We searched for the biaxial strain in the (001) plane that brought the strain normal to the plane of Ga3SbAs2 (Imm2) to -0.6 %, within 0.1 %, using PBEsol calculations in VASP 6.6.1. Calculations were possible only at -1.5, -0.75, +0.75 and +1.5 %, so the search was restricted to these settings.

A first run was made at -0.75 %. It gave 0.7 %. The next setting followed from physics: a crystal that is stretched in a plane usually gets thinner across it. As the value was too high, we ran +0.75 %, which gave -0.7 %. That result was close enough to -0.6 %, so the search stopped after two runs.